The question is which of 9 crystals of four elements has a maximum zone-centre phonon frequency without LO shift of 248 cm⁻¹, within 20 cm⁻¹. I calculate the maximum zone-centre phonon frequency without LO shift with PET-OMat-S in UPET 0.3.1, one candidate at a time.

I collected the mean nearest-neighbour distance of the candidates from earlier calculations in the following table.

| candidate | structure | mean nearest-neighbour distance (Å) |
|---|---|---|
| Al5Ga3As5N3 | Cm | 2.1655 |
| Zn5HgTe5S | Cm | 2.6054 |
| BeAg2SnS4 | I-4 | 2.2782 |
| MgZrIr6Si4 | P6/mmm | 2.5414 |
| SrLi2CdH6 | P4/mmm | 1.9609 |
| FeCoPdRh | Pmmm | 2.6392 |
| AlCoNiPt | Pmmm | 2.5922 |
| Re6GePbC2 | P4/mmm | 2.2379 |
| Mn2Cd4Se3S3 | P3m1 | 2.5383 |

Earlier results for crystals of four elements show that those with a larger mean nearest-neighbour distance mostly have a lower maximum zone-centre phonon frequency without LO shift. This relation guides the choice among the candidates.

For AlCoNiPt, the first candidate, I get 306 cm⁻¹.

That is too high, so the next candidate should have a larger mean nearest-neighbour distance. I chose FeCoPdRh, whose mean nearest-neighbour distance is 2.6392 Å. It gives 227 cm⁻¹.

From the last two runs, a straight line reaches the target at a mean nearest-neighbour distance of about 2.6267 Å. I took Zn5HgTe5S (2.6054 Å), the nearest one left, and got 239 cm⁻¹.

That is within tolerance of the target, so this is the crystal the search was for.